### Tuning the density of NaI (rock salt) by pressure

At what pressure does NaI (rock salt) have a density of 3.67 g/cm³, within 0.03 g/cm³? Calculations with r2SCAN in GPAW answer this. Runs exist for 0, 1, 2, 3 and 4 GPa only.

Starting at 2 GPa yields 4.04 g/cm³. It is known that pressure raises the density. With the current value too high, the next run uses 1 GPa and yields 3.88 g/cm³. Drawing a straight line through the two latest results puts the target near −0.3 GPa. At 0 GPa, the nearest setting, the result is 3.68 g/cm³. With that, the result lies within the tolerance, and the search stops after three runs.

Listed in order of execution, the runs are as follows.

\begin{tabular}{lr}
\hline
pressure (GPa) & density (g/cm³) \\
\hline
2 & 4.04 \\
1 & 3.88 \\
0 & 3.68 \\
\hline
\end{tabular}